## Tuning the density of ZrSi2O6 (C222) through the biaxial strain in the (100) plane

We now ask at which biaxial strain in the (100) plane the density of ZrSi2O6 (C222) reaches 2.605 g/cm³, to within 0.006 g/cm³, and we answer this with calculations using rigid-ion Morse in LAMMPS. Here the choice is limited: a run can be performed at -4.5, -3, -1.5 and 0 %, and at no other setting.

The search opens with a run at 0 %, which gives 2.532 g/cm³. To correct a value that is too low, we use the fact that stretching a crystal usually lowers its density. It points to −1.5 % as the next setting, for which we find 2.569 g/cm³. If we draw a straight line through the last two results, it meets the target at roughly −3.0 %. We therefore run at −3 %, the closest setting available, and obtain 2.609 g/cm³. At −3 % we have 2.609 g/cm³, close enough to 2.605 g/cm³, and the search is complete after three runs.